### Finding the share of Hf replaced by Zr that gives HfSi2 (Cmcm) a chosen transverse speed of sound

For HfSi2 (Cmcm), I searched for the share of Hf replaced by Zr that gives a transverse speed of sound of 4.5 km/s within 0.1 km/s, using calculations with r2SCAN in the unnamed code. I could only run the calculations at 0, 25, 50, 75 and 100 %.

I began with a run at 75 %, which gave 4.2 km/s.

With the value too low and only one point so far, I needed a second run to see the trend. At 25 % I got 3.7 km/s.

To correct the wrong direction of the last step, I ran 100 % next and obtained 4.5 km/s.

Since this lies within the tolerance, I took it as the final result and stopped.